Take Mg2Ge (antifluorite). We change its thickness of a film with (311) faces until the work function is 4.04 eV, within 0.02 eV. The calculations are PBEsol, done in the unnamed plane-wave code. There are runs at 5.8, 9.6, 13.4 and 17.3 Å. Those are the only settings we can use.

First try: 13.4 Å. That gives 3.86 eV. That is too low. One run does not tell us which way to go, so we try 5.8 Å. It gives 4.23 eV. The runs at 5.8 Å and 13.4 Å enclose the target. So 9.6 Å, lying between them, comes next. It gives 4.04 eV. This is close enough to 4.04 eV. We are done, after three runs.